Among 14 crystals that contain aluminium, we want one whose band gap is 3.600 eV, within 0.100 eV. The band gap is calculated for each candidate in turn, with PBE0@PBE in GPAW 26.7.0. The geometries were taken as relaxed with r2SCAN, a different method from the one used for these results. The mean atomic mass of each candidate is already known and is listed below.

```
candidate	mean atomic mass (u)
LaLuAl2O6 (P-3m1)	46.4
Sr2TaAlO6 (P4/mmm)	47.9
GaAlAs2 (R3m)	61.6
AlIn2P3 (P3m1)	58.3
GaAl3As4 (Cc)	56.3
TaAl2BiO8 (P2)	47.7
AlGaIn2As2P2 (Fmm2)	67.3
YAl5N6 (P-3m1)	25.7
Al2Se3 (Cc)	58.2
AlGa2BN4 (Pm)	29.2
Al2Ga3Sb5 (Imm2)	87.2
YAlO3 (P3m1)	32.8
AlGaIn2S6 (R3)	51.9
Al4As3P (Cm)	45.5
```

For crystals that contain aluminium, earlier results point to a trend: as the mean atomic mass goes up, the band gap mostly goes down. So a higher mean atomic mass suggests a smaller band gap, and we pick accordingly. The first candidate is TaAl2BiO8, and its band gap comes out at 3.941 eV. That is too high, so we move to a crystal with a higher mean atomic mass: Sr2TaAlO6, at 47.9 u. It gives 3.646 eV. This crystal fits the requirement, which wraps up the search after two runs.